Among 10 crystals that contain magnesium, you look for a maximum zone-centre phonon frequency without LO shift of 650 cm⁻¹, with a tolerance of 20 cm⁻¹. The calculations run one by one in VASP with PBEsol.

Previous calculations supply the bulk modulus of all candidates, listed below.

| candidate | structure | bulk modulus (GPa) |
|---|---|---|
| MgAl2S4 | spinel | 85.05 |
| MgO | wurtzite | 113.60 |
| MgCl2 | Pnnm | 37.29 |
| YMgGaSnN4 | Pm | 129.28 |
| Mg2AsCl | R3m | 29.41 |
| MgPbS2 | R-3m | 68.29 |
| MgAgP | P4/nmm | 88.33 |
| MgSiO3 | R3c | 233.38 |
| LuMg | CsCl type | 47.17 |
| MgZnCd2S4 | Pm | 63.38 |

Earlier results for crystals that contain magnesium show that a higher bulk modulus mostly goes with a higher maximum zone-centre phonon frequency without LO shift. We use this to choose the next candidate.

The search begins with MgSiO3. The calculation yields a maximum zone-centre phonon frequency without LO shift of 832 cm⁻¹.

That is too high, so the next candidate has a lower bulk modulus: YMgGaSnN4, with 129.28 GPa. It gives 644 cm⁻¹.

The value is close enough to 650 cm⁻¹, so this crystal is the answer.